## Finding the share of S replaced by Se that gives Ta3S4 (C2/m) the wanted mean nearest-neighbour distance

I looked for the share of S replaced by Se at which Ta3S4 (C2/m) has a mean nearest-neighbour distance of 2.50 Å, allowing 0.01 Å either way, using PBE in the unnamed plane-wave code. The calculations can only be carried out at 0, 25, 50, 75 and 100 %, so the answer is limited to these settings.

A first run at 0 % gave a value of 2.48 Å.

50 % was tried next, because the first run, made at the end of the range of settings, gave a value that was too low and left candidates on one side only. It gave 2.52 Å.

On a straight line through the two latest runs, the target falls at about 25 %. The run at 25 %, the closest available, gave 2.50 Å.

With this result the target is met within the tolerance, after three runs.